This search looks for a band gap of 5.46 eV, within 0.20 eV, among 13 crystals that contain oxygen, calculating one candidate at a time with PBE0@PBE in GPAW 26.7.0. The crystal structures were relaxed beforehand with PBE+D3(BJ).

The table lists the known mean atomic mass of each candidate.

| candidate | structure | mean atomic mass (u) |
|---|---|---|
| Li2H2SO | Pm | 11 |
| SrZrBr2O2 | P4mm | 62 |
| MgSnO2 | P4mm | 44 |
| InAuP2O6 | C2 | 47 |
| AlOF | Pmmn | 21 |
| SbPO4 | P2_1/m | 36 |
| BiSbBr2O2 | Imma | 87 |
| LiPO3 | R3m | 17 |
| ZnSnO2 | P4mm | 54 |
| Mg3ZnO4 | P4mm | 25 |
| ZrTe2O8 | P-3m1 | 43 |
| Mg2H2O3 | P-3m1 | 14 |
| IO3 | P-1 | 44 |

In earlier results for crystals that contain oxygen, those with a higher mean atomic mass mostly have a smaller band gap. The choice of candidate follows this trend. The search starts with BiSbBr2O2, which gives 3.18 eV. A lower mean atomic mass should raise the result, so SrZrBr2O2 (62 u) follows and gives 4.72 eV. Linear estimate: a mean atomic mass of about 50 u. Nearest remaining candidate: InAuP2O6, at 47 u, giving 2.42 eV. Against the rule of thumb, InAuP2O6 lands further from the target. The mean atomic mass alone does not decide the outcome, and the search continues. Since the result lies below the target, Li2H2SO comes next, with a lower mean atomic mass of 11 u. Its value is 5.37 eV. That matches the target of 5.46 eV, so this is the crystal sought. The search ends after four runs.